r2SCAN calculations in the unnamed plane-wave code are used to find the strain along [001] under uniaxial stress that gives InAgGeSe4 (I-4) a volume per atom of 26.738 Å³. A result within 0.005 Å³ counts as a match. Calculations can be run at 0, +0.5, +1 and +1.5 % and at no other settings.

The first run, at 0 %, gives 26.701 Å³. A value that is too low calls for a change of setting. It is known that stretching a crystal usually gives it more volume. This points to +0.5 %. With +0.5 %, the value is 26.737 Å³. That is within the allowed distance from 26.738 Å³. The search is complete.